### Finding the pressure at which YB2 (P6/mmm) reaches a target lattice parameter c

The aim of this numerical experiment is to find the pressure at which the lattice parameter c of YB2 (P6/mmm) reaches 3.8359 Å, within 0.0060 Å, using PBE calculations in GPAW. The setup permits computations at 0, 4, 8 and 12 GPa, and no further settings are included in the series.

At 8 GPa, the starting point of the search, the result is 3.7968 Å. As the current result is too low and pressure usually shortens the lattice parameters, the search continues on the side this indicates, with 0 GPa. That run gives 3.8521 Å. Fitting a straight line to the last two results suggests a setting of about 2.3 GPa. The run at 4 GPa, which is closest to this estimate, gives 3.8228 Å. Between the neighbouring settings 0 GPa and 4 GPa the result passes the target of 3.8359 Å, but neither lies within the tolerance, so no setting is found. The nearest is 4 GPa, which gives 3.8228 Å. A linear interpolation between the two results reaches the target at roughly 2.2 GPa.